Which strain along [110] under uniaxial stress yields a minimum direct gap of 3.01 eV (within 0.02 eV) for BaSr2Sn3O9 (P4/mmm)? We answer with mBJ calculations in VASP 6.6.1. All structures were relaxed with r2SCAN before these calculations. Only 0, +0.8, +1.6 and +2.4 % are available as settings for the runs.

We begin with 0 %. The result is 3.23 eV. We start at the end of the available settings, and the value comes out too high. The remaining settings all lie on one side, so we take +0.8 % next and find 3.14 eV. The linear estimate from the last two runs points to about +1.96 %. We run at +1.6 %, the closest available setting, and obtain 3.05 eV. The last step went the right way but not far enough, so we go on to +2.4 %. It gives 2.95 eV. The target 3.01 eV lies between the results for +1.6 % and +2.4 %, which are neighbouring settings, but neither result falls within the tolerance. The closest is +1.6 %, with 3.05 eV. A straight line between the two results reaches the target at about +1.92 %.